Target: a density of 4.35 g/cm³ for Rb2O (antifluorite), within 0.01 g/cm³. The pressure is varied. Runs use WC in ABINIT 10.8.3. Runs are available only at 0, 0.5, 1, 1.5 and 2 GPa.

Run 1 at 0.5 GPa gives 4.22 g/cm³. The value so far is too low. Since pressure raises the density, the next setting is 1 GPa. It gives 4.29 g/cm³. A straight line through the last two runs reaches the target at about 1.43 GPa. The nearest setting available is 1.5 GPa. It gives 4.35 g/cm³. This meets the target of 4.35 g/cm³. No further runs.